The aim of this part of the work was to locate the share of Li replaced by Na for which the lattice parameter a of Li3Sb (Fm-3m) equals 7.42 Å within a tolerance of 0.02 Å. The calculations were carried out with HSE06 in VASP 6.6.1. Since runs are possible only at 0, 33.3, 66.7, 83.3 and 100 %, the answer is restricted to these values.

Starting at 0 %, we obtain 6.51 Å. The opening run used an extreme setting and fell short of the target. This left settings on only one side to test, so 66.7 % was tried next and yielded 7.31 Å. A straight line through the last two results reaches the target at about 76 %. The nearest available setting is 83.3 %, which gives 7.39 Å. Although the change went the right way, it was too small, and the next calculation was therefore made further on, at 100 %. It yields 7.48 Å. Between the neighbouring settings 83.3 % and 100 % the result passes the target of 7.42 Å, yet neither setting gives a value within the tolerance, so the search concluded without a match. The nearer result belongs to 83.3 % (7.39 Å), and interpolating linearly suggests the target would be met at about 89 %.